**Search for the pressure that gives Ba2ZrSnO6 (Fm-3m) a target band gap**

The question is at which pressure the band gap of Ba2ZrSnO6 (Fm-3m) reaches 6.955 eV, within 0.020 eV. Calculations with HISS in the unnamed code answer it. Each crystal structure was first relaxed with r2SCAN. The present values were calculated afterwards. No runs can be made at settings other than 0, 1.5, 3 and 4.5 GPa.

The first setting is 0 GPa. It yields 6.876 eV. Step one took the extreme setting. The value came out too low. This leaves settings on a single side. 1.5 GPa is chosen next. The result is 6.999 eV. Between 0 GPa and 1.5 GPa there is no further setting. Their results enclose the target of 6.955 eV. Each result is outside the tolerance. The nearest is 1.5 GPa. It gives 6.999 eV. The target would be reached at about 1.0 GPa on a straight line.